Target formation energy among crystals of space group P-62m that contain silicon

Using r2SCAN in GPAW 26.7.0, I calculate the formation energy of 11 crystals of space group P-62m that contain silicon one at a time until one gives −0.67 eV/atom within 0.03 eV/atom. Earlier calculations provide the mean nearest-neighbour distance for each candidate, as follows.

```
candidate    mean nearest-neighbour distance (Å)
Ti3Co3Si2Pb                               2.3856
Pd3Pt3Si2Ge                               2.4513
Ti3Pt3Si2Ge                               2.5054
ZrMoSi                                    2.6408
ZrRuSi                                    2.5800
V10Si3Ge3                                 2.4462
HfRhSi                                    2.5692
Ti3Co3Si2Sn                               2.3941
V10Si3Pb3                                 2.4626
V10Si3Sn3                                 2.4783
Pt2Si                                     2.4192
```

I chose candidates with this in mind: among crystals of space group P-62m that contain silicon, earlier results show that the formation energy is mostly lower where the mean nearest-neighbour distance is larger. My first calculation is for Pd3Pt3Si2Ge and gives −0.63 eV/atom. To bring the value down, I pick V10Si3Pb3, with a larger mean nearest-neighbour distance (2.4626 Å), and get 0.03 eV/atom. The result for V10Si3Pb3 moved away from the target, against the rule of thumb, so the mean nearest-neighbour distance is not all that counts. I continue the search. Since the value is above the target, I choose ZrMoSi, whose mean nearest-neighbour distance is larger at 2.6408 Å. Its result is −0.68 eV/atom. So this crystal is the one I was looking for, found after three runs.